We seek the biaxial strain in the (0001) plane at which Pt2TeSe3 (P3m1) has a volume per atom of 21.57 Å³. A deviation of 0.03 Å³ is accepted. The volume per atom is calculated with rev-vdW-DF2, using VASP 6.6.1. Only the settings -2.4, -1.6, -0.8 and 0 % can be computed. Values between them are not available.

A first calculation at 0 % yields 22.04 Å³.

So far the result is too high. It is known that stretching a crystal usually gives it more volume. The search therefore moves to -0.8 %. The value there is 21.81 Å³.

A straight line through the two latest results suggests about -1.63 %. Since -1.6 % is the nearest setting, we run there. It gives 21.59 Å³.

The target of 21.57 Å³ is thus met. The search required three runs.